To find which of 10 crystals that contain gallium has a band gap of 0.7 eV within 0.1 eV, I calculated the candidates one by one with r2SCAN+D3(BJ) in GPAW 26.7.0.

The table below gives the mean nearest-neighbour distance of every candidate, taken from earlier calculations.

```
candidate         structure  mean nearest-neighbour distance (Å)
Ga2O3                  R-3c                                1.943
GaAs              rock salt                                2.650
AlGa3P4                P3m1                                2.361
Ga2In2Se3S             P3m1                                2.519
GaTeCl                 Pnnm                                2.344
GaP             zinc blende                                2.363
Ga2HgS4                 I-4                                2.329
Ga2In2SeS3               Cm                                2.393
AlGa2In5Te3Se5           Pm                                2.604
GaIn3TeSe3               Pm                                2.597
```

To choose among the candidates, I relied on earlier results for crystals that contain gallium: in these, the band gap is mostly smaller where the mean nearest-neighbour distance is larger.

For the first candidate, GaP, the calculation gives 1.9 eV. Because this is too high, I picked AlGa2In5Te3Se5 next, with a larger mean nearest-neighbour distance (2.604 Å). The calculation yields 0.8 eV. That is within the tolerance of the target, and I stopped the search at this crystal.